The biaxial strain in the (100) plane at which SrCu2O2 (I4_1/amd) reaches a target density

We look for the biaxial strain in the (100) plane at which the density of SrCu2O2 (I4_1/amd) reaches 5.76 g/cm³ within 0.01 g/cm³, and answer this with MACE-MPA-0+D3(BJ) calculations in MACE 0.3.16. Calculations are possible at -1.5, 0, +1.5 and +3 % and at no intermediate or further settings.

A first calculation at 0 % gives 5.67 g/cm³. The current result is too low. It is known that stretching a crystal usually lowers its density. The search accordingly steps to -1.5 %, where the value becomes 5.76 g/cm³. This is close enough to the target of 5.76 g/cm³, which ends the search after two runs.